### Adjustment of biaxial strain in the (010) plane to reach the required volume per atom of CoNi2Pd (Pmm2)

The task is to determine the biaxial strain in the (010) plane that brings the volume per atom of CoNi2Pd (Pmm2) to 11.799 Å³ within 0.040 Å³. All runs use EAM in LAMMPS. The set of permitted settings is -2.4, -1.2, 0, +1.2 and +2.4 %. Runs outside this set are not possible.

Run 1 at 0 %: 12.155 Å³. The current value is too high. Since stretching a crystal usually gives it more volume, the next run uses -1.2 %. It gives 11.971 Å³. Drawing a straight line through the last two points puts the target near -2.3 %. The run at -2.4 %, the closest available setting, gives 11.793 Å³. The result meets the target of 11.799 Å³ within tolerance. The search ends after three runs.